Among 10 crystals that contain zinc, a crystal with a minimum direct gap of 2.0 eV (tolerance 0.1 eV) is sought. Each candidate is calculated separately with GLLB-SC in GPAW 26.7.0. Prior to these calculations, all structures were relaxed with r2SCAN. For guidance, the previously known mean atomic mass of each candidate is listed.

<table>
<tr><th>candidate</th><th>structure</th><th>mean atomic mass (u)</th></tr>
<tr><td>BaZnF4</td><td>Cmc2_1</td><td>46.45</td></tr>
<tr><td>ZnSiP2</td><td>I-42d</td><td>38.85</td></tr>
<tr><td>BaZnAsF</td><td>P4/nmm</td><td>74.16</td></tr>
<tr><td>Mg3Zn3Cd2S8</td><td>Cmm2</td><td>46.90</td></tr>
<tr><td>ZnHgS2</td><td>P3m1</td><td>82.52</td></tr>
<tr><td>ZnTe</td><td>P3m1</td><td>96.49</td></tr>
<tr><td>Zn4TeSeS2</td><td>P3m1</td><td>66.53</td></tr>
<tr><td>MgZnHgS3</td><td>P3m1</td><td>64.41</td></tr>
<tr><td>Zn2TeS</td><td>R3m</td><td>72.60</td></tr>
<tr><td>ZnCdTe2</td><td>R3m</td><td>108.25</td></tr>
</table>

Among crystals that contain zinc, a higher mean atomic mass has mostly gone with a smaller minimum direct gap in earlier results. The next candidate is chosen on this basis. Run 1, ZnHgS2: 1.1 eV. Since the value falls short of the target, the search moves to a lower mean atomic mass. BaZnAsF, at 74.16 u, gives 0.5 eV. BaZnAsF moves the result in the wrong direction. The rule based on mean atomic mass does not hold in this case, and the search is continued. To raise the result, MgZnHgS3 is chosen, whose mean atomic mass is lower (64.41 u). Its value is 2.0 eV. This crystal meets the criterion, which concludes the search.